I look among 13 crystals of four elements for one with a shear modulus of 112 GPa, within 4 GPa. Each candidate is calculated separately with PET-MAD-S 1.6 in UPET.

For each candidate, the mean nearest-neighbour distance is known from earlier work, and I collect the values in the following table.

| candidate | structure | mean nearest-neighbour distance (Å) |
|---|---|---|
| Si3Ge4Pb2C | R3m | 2.332 |
| Mg3CdTe3Se | Pmm2 | 2.701 |
| Zn3TeSeS | P3m1 | 2.428 |
| AlGa5SbP5 | Cm | 2.379 |
| Zn4TeSeS2 | P3m1 | 2.394 |
| K2YTe2F | Cmmm | 2.830 |
| Zn2SiGeN4 | Pc | 1.830 |
| TaV2Si3C6 | P3m1 | 1.921 |
| Ga2InSb2P | I-4m2 | 2.575 |
| Pb4TeSe2S | C2/m | 3.073 |
| HfSiGe2O8 | Cmm2 | 1.847 |
| Mg6AlB3S12 | Pm | 2.089 |
| Li2AlInTe4 | I-4 | 2.684 |

I choose the candidates using a trend from earlier results: among crystals of four elements, the shear modulus is mostly lower where the mean nearest-neighbour distance is larger.

I start with K2YTe2F. The calculation gives 15 GPa. The result is below the target. I therefore choose Mg6AlB3S12, with a smaller mean nearest-neighbour distance of 2.089 Å, and get 28 GPa. Since the value is too low, I move to Zn2SiGeN4, whose mean nearest-neighbour distance is smaller at 1.830 Å. The result is 112 GPa. This is the crystal I was after, which ends the search.